### Finding the biaxial strain in the (001) plane that gives CrMo2N3 (Cmc2_1) a chosen volume per atom

The aim is to find the biaxial strain in the (001) plane that brings the volume per atom of CrMo2N3 (Cmc2_1) to 9.83 Å³ within 0.02 Å³. We calculate this with PET-OMat-S in UPET. We compute this quantity only at -1.2, 0, +1.2 and +2.4 %.

A first calculation at -1.2 % gives 9.40 Å³. With the current value too low, we turn to 0 %, because stretching a crystal usually gives it more volume. This run yields 9.54 Å³. The straight line through the two most recent points crosses the target at roughly +2.5 %. Running at +2.4 %, as close as the settings allow, gives 9.82 Å³. This result lies within the tolerance, and the search ends.